Calculations with LDA (Quantum ESPRESSO 7.5) were run on one candidate after the other to find which of 9 crystals of space group P6_3/mmc that contain oxygen has a band gap of 2.620 eV, with a tolerance of 0.100 eV. Each candidate's formation energy has been obtained in earlier calculations. The values are summarised in the following table.

```
candidate,formation energy (eV/atom)
InCuO2,-1.37
RbLiO,-1.55
BaO,-2.78
LiAgO,-0.91
LiInO2,-1.91
SrO,-3.02
ScGaO3,-3.07
NaLiO,-1.70
CsLiO,-1.51
```

The choice of candidates was guided by earlier results for crystals of space group P6_3/mmc that contain oxygen, in which those with a higher formation energy mostly show a smaller band gap. Calculation starts with LiInO2, which gives 1.949 eV. Since the value is below the target, the next choice is BaO, whose formation energy is lower at −2.78 eV/atom. The result is 2.013 eV. Since the value falls short, a candidate with a lower formation energy comes next. That is ScGaO3 (−3.07 eV/atom), which gives 3.082 eV. From a straight line through the two most recent results, the target corresponds to a formation energy of roughly −2.94 eV/atom. The nearest remaining candidate, SrO (−3.02 eV/atom), gives 2.640 eV. This matches 2.620 eV within the tolerance, and the search ends with this crystal.